Which of the films with (110) faces has the wanted ionisation energy

Here we search 11 films with (110) faces for an ionisation energy of 8.3 eV, allowing 0.1 eV. The calculations use PBE in GPAW and treat one candidate at a time. We take the crystal structures as relaxed earlier with LDA. For reference, we list the band gap of each candidate. These values come from earlier calculations.

| candidate | crystal structure | film | band gap (eV) |
|---|---|---|---|
| SiO2(110) | rutile | 11.8 Å | 4.050 |
| ZnSnSb2(110) | I-42d | 4.4 Å | 0.482 |
| GaPO4(110) | C222_1 | 14.5 Å | 4.324 |
| CsAg2Cl3(110) | – | 8 Å, Ag at the surface | 0.694 |
| CdO(110) | zinc blende | 7.1 Å | 0.601 |
| CsRb2Cl3(110) | – | 8 Å, Rb at the surface | 4.298 |
| MgO(110) | zinc blende | 8.0 Å | 2.917 |
| In3AsP2(110) | – | 12 Å, As at the surface | 1.063 |
| InP(110) | – | 12 Å, P at the surface | 1.195 |
| CaF2(110) | fluorite | 20.7 Å | 5.730 |
| CsTl2Cl3(110) | – | 8 Å, Tl at the surface | 2.339 |

Earlier results for films with (110) faces show that those with a larger band gap mostly have a higher ionisation energy. We use this to guide the choice of candidates.

We start the search with SiO2(110) and obtain 7.9 eV. Since the value is too low, the next candidate should have a larger band gap. We take GaPO4(110), with 4.324 eV, which gives 8.3 eV. With this, the target of 8.3 eV is met, and the search among the crystals ends.